Using MACE 0.3.16 at the MACE-MPA-0 level, I search for the strain along [001] under uniaxial stress that brings the density of CoPt3Si8 (Cmmm) to 7.738 g/cm³, with a tolerance of 0.004 g/cm³. Calculations were feasible at -1.5, 0, +1.5 and +3 % and at no other setting.

A first calculation at -1.5 % results in 7.772 g/cm³. At this point my result was too high. It is known that stretching a crystal usually lowers its density, so the next setting I chose was +1.5 %, and it yielded 7.709 g/cm³.

A straight line through the last two runs reaches the target at about +0.1 %. The nearest available setting is 0 %, which gives 7.739 g/cm³. The result agrees with 7.738 g/cm³ within the tolerance, which concluded the search. In total I made three runs.